Finding the pressure that gives Li2NbBiO6 (R-3) a chosen band gap

The goal here is to find the pressure at which Li2NbBiO6 (R-3) has a band gap of 1.44 eV, within 0.02 eV. We answer this with PBE, using VASP 6.6.1. The runs can only be made at the following settings: 0, 2, 4, 6 and 8 GPa.

We start at 8 GPa. This gives 1.59 eV.

The first run was made at an extreme setting, and the result was above the target. This leaves settings on one side only. We therefore try 4 GPa next and obtain 1.44 eV. This meets the tolerance, and the search finishes.